The target is a band gap of 0.8 eV, with a tolerance of 0.1 eV, and the candidates are 10 crystals that contain magnesium. Their band gap is calculated individually with PBEsol+D3 in GPAW 26.7.0. Structural relaxation preceded the calculations and was carried out with PBEsol.

The mean atomic mass of each candidate is already known and is listed in the following table.

| candidate | mean atomic mass (u) |
|---|---|
| MgGeAs2 (Pna2_1) | 61.69 |
| BaMg2Sb2 (P-3m1) | 85.89 |
| Mg3Zn2CdTe6 (P31m) | 90.14 |
| Mg2ZnO3 (C2/m) | 27.00 |
| Mg2Al3InO8 (Cm) | 26.60 |
| Mg4TeSe3 (P3m1) | 57.72 |
| Mg2SiO4 (P-3m1) | 20.10 |
| SrMg2Tl (P4/mmm) | 85.15 |
| MgAg (CsCl type) | 66.09 |
| BaLi4MgSi2 (Pmm2) | 30.70 |

The selection relies on a trend found earlier for crystals that contain magnesium: a higher mean atomic mass mostly accompanies a smaller band gap.

Starting with Mg4TeSe3, one obtains 1.5 eV. Being above the target, the result points to a crystal with a higher mean atomic mass. For MgGeAs2, with 61.69 u, the calculation gives 0.8 eV. The crystal thus meets the target of 0.8 eV, and no further candidate is examined.